Matching a required surface energy within a set of films with (111) faces

The objective was a surface energy of 0.91 J/m², within 0.07 J/m², from one of 9 films with (111) faces. Candidates were calculated one after another in VASP with PBEsol.

The table below records the mean nearest-neighbour distance of each candidate, as obtained in earlier calculations.

| candidate | crystal structure | film | mean nearest-neighbour distance (Å) |
|---|---|---|---|
| Mg3Pd(111) | Cu3Au type | 4.8 Å | 2.7172 |
| Ni3Si(111) | Cu3Au type | 4.0 Å | 2.3909 |
| Be2B(111) | antifluorite | 13.2 Å | 1.9526 |
| Pd(111) | fcc | 4.5 Å | 2.7388 |
| TiZn3(111) | Cu3Au type | 6.7 Å | 2.6834 |
| Ta(111) | bcc | 7.6 Å | 2.6806 |
| HfIr3(111) | Cu3Au type | 4.5 Å | 2.6593 |
| Mg2Pb(111) | antifluorite | 15.9 Å | 2.9253 |
| In2Pt(111) | antifluorite | 7.3 Å | 2.7486 |

The choice was guided by earlier results for films with (111) faces, among which a larger mean nearest-neighbour distance mostly went with a lower surface energy.

The search started with Ta(111), which gave 3.02 J/m². With the result too high, the search moved to a larger mean nearest-neighbour distance: Mg2Pb(111) (2.9253 Å), which gave 0.45 J/m². The value was below the target. Pd(111) followed, with a smaller mean nearest-neighbour distance of 2.7388 Å, and yielded 1.70 J/m². The last two results, joined by a straight line, indicated a mean nearest-neighbour distance of roughly 2.8567 Å. The next candidate was In2Pt(111) (2.7486 Å), giving 0.89 J/m². The result met the target of 0.91 J/m² within the tolerance, so this was the crystal being sought.